The biaxial strain in the (0001) plane at which the density of SiSn7 (P3m1) reaches 5.271 g/cm³, within 0.010 g/cm³, is sought here by calculations with r2SCAN in VASP. The settings considered here are restricted to -1.5, -0.75, 0, +0.75 and +1.5 %.

Starting at 0 %, the calculation gives 5.361 g/cm³. It is known that stretching a crystal usually lowers its density. With the current value too high, the calculation was therefore repeated at +0.75 %, which yielded 5.298 g/cm³.

Since the target was approached but not reached, the setting is moved further, to +1.5 %, resulting in 5.236 g/cm³. None of the available settings reproduces 5.271 g/cm³ within the tolerance. It lies between the values for the adjacent settings +0.75 % and +1.5 %, of which +0.75 % is the closer, with 5.298 g/cm³. A straight line through both results reaches the target at approximately +1.08 %.